## Biaxial strain in the (0001) plane and the density of Al5GaP6 (P31m)

Search log for Al5GaP6 (P31m): which biaxial strain in the (0001) plane gives a density of 2.692 g/cm³, with a tolerance of 0.006 g/cm³? Each point is a PBEsol calculation in GPAW 26.7.0. Runs can be done at -1.6, -0.8, 0, +0.8 and +1.6 % only.

Run 1, at +0.8 %, comes out at 2.599 g/cm³.

With the value too low and the fact that stretching a crystal usually lowers its density, −0.8 % is the next setting to run. It yields 2.661 g/cm³.

A straight line through the last two runs reaches the target near −1.60 %. The nearest available setting is −1.6 %, which gives 2.692 g/cm³.

That is within tolerance, so the search stops here.

Below is the full list of runs, kept in the order in which they were done.

```
strain (%)  density (g/cm³)
0.8                   2.599
−0.8                  2.661
−1.6                  2.692
```